## Screening films with (100) faces that contain oxygen for a target electron affinity

Here the candidates are 15 films with (100) faces that contain oxygen, and the target is an electron affinity of 4.18 eV within 0.10 eV. We compute it with PBE0@PBE in GPAW for one crystal at a time. Before the calculations, all structures were relaxed with a different method, PBEsol.

From earlier calculations we have the following values of band gap for the candidates.

| candidate | crystal structure | film | band gap (eV) |
|---|---|---|---|
| BaSeO3(100) | P2_1/m | 8.9 Å | 5.9 |
| GaInO3(100) | C2/m | 19.1 Å | 4.1 |
| SiGeN2O(100) | P2_1 | 14.4 Å | 5.2 |
| AlNO4(100) | P2_1 | 3.9 Å | 7.9 |
| Hf3SiO8(100) | Cmmm | 9.9 Å | 4.5 |
| Zr4HfO10(100) | I4/m | 8.0 Å | 3.1 |
| SnSiO4(100) | Pmn2_1 | 7.4 Å | 3.0 |
| HfO2(100) | I4_1/amd | 7.9 Å | 6.8 |
| SiGeO4(100) | Pmn2_1 | 7.0 Å | 3.6 |
| Si2Ge2AsN3O2(100) | – | 10 Å, As at the surface | 3.1 |
| SnO2(100) | rutile | 11.9 Å | 3.7 |
| LaTaSi2O8(100) | I-4m2 | 3.4 Å | 4.5 |
| NbPO5(100) | P4/nmm | 16.1 Å | 5.2 |
| Nb2O5(100) | Pmmn | 9.5 Å | 4.7 |
| Li3Al2GaO6(100) | C2/m | 13.0 Å | 4.9 |

For films with (100) faces that contain oxygen, earlier results suggest a simple rule: a larger band gap usually means a smaller electron affinity. We let this rule steer the search.

1. We start with SnSiO4(100) and obtain 5.25 eV.
2. That is too high, so the next candidate has a larger band gap: GaInO3(100), with 4.1 eV. It gives 4.20 eV.

That makes it the crystal we set out to find.